The target is a transverse strain of -0.408 % for AlAgSe2 (I-42d), within 0.040 %. The setting to vary is the strain along [001] under uniaxial stress. Each run uses r2SCAN in VASP 6.6.1. We can run the calculation at -1, -0.5, +0.5 and +1 %, and at no other setting.

The search begins at +0.5 %. This gives -0.201 %. The value so far is too high. We know that a crystal that is stretched in one direction usually shrinks across it. The next setting is therefore +1 %. It gives -0.398 %. This matches the target of -0.408 % within the tolerance. The search ends after two runs.